The question is simple: for which biaxial strain in the (11-20) plane does the volume per atom of GaInAs2 (P3m1) come to 26.758 Å³, within a margin of 0.080 Å³? Calculations with PET-MAD-S 1.6 in UPET 0.3.1 supply the answer. The calculations can only be run at a fixed set of settings, however: -1.5, 0, +1.5 and +3 %.

Starting at 0 %, we obtain 25.666 Å³. At this point the value is too low. It is well established that stretching a crystal usually gives it more volume, so +1.5 % is the sensible next step. It gives 26.190 Å³. The linear estimate from the two latest runs is about +3.1 %. Running at +3 %, the nearest possible setting, gives 26.740 Å³. Close enough to the target of 26.758 Å³, that result ends the search.